One at a time, 8 crystals of space group C2/m are calculated with HSE06@PBE in GPAW until one has a minimum direct gap of 2.0 eV, within 0.1 eV. Crystal structures were relaxed with PBE+D3(BJ) before these calculations.

Known in advance for every candidate is its mean atomic mass, given here.

| candidate | mean atomic mass (u) |
|---|---|
| Zr2Cd2P3Cl3 | 60.7 |
| As2Te3 | 106.5 |
| AgPH2O2 | 28.8 |
| As2Se3 | 77.4 |
| As2S3 | 49.2 |
| Ga3SeS2 | 58.7 |
| Bi2Sb2Te3S3 | 114.0 |
| Cd3Bi2S2Cl8 | 73.5 |

Among crystals of space group C2/m, a higher mean atomic mass has mostly gone with a smaller minimum direct gap in earlier results. The search uses this as a guide, within crystals of space group C2/m.

First candidate: As2Se3. It gives 1.1 eV. Below the target, so the search moves to a lower mean atomic mass. Ga3SeS2, with 58.7 u, gives 2.0 eV. Having found the crystal that meets the target, the search stops after two runs.